We sought the share of N replaced by C at which the lattice parameter a of NbN (WC type) reached 3.021 Å to within 0.005 Å, using OFR2 calculations in VASP. Only the settings 0, 25, 50, 75 and 100 % were accessible to the calculations.

We started at 25 %, which gave 2.968 Å. Too low, with no direction known from one run: the next run was at 50 % and gave 2.993 Å.

Following a straight line through the previous two runs to about 78 %, we ran at the nearest setting, 75 %, and obtained 3.020 Å. This was within the tolerance, and the search ended after three runs.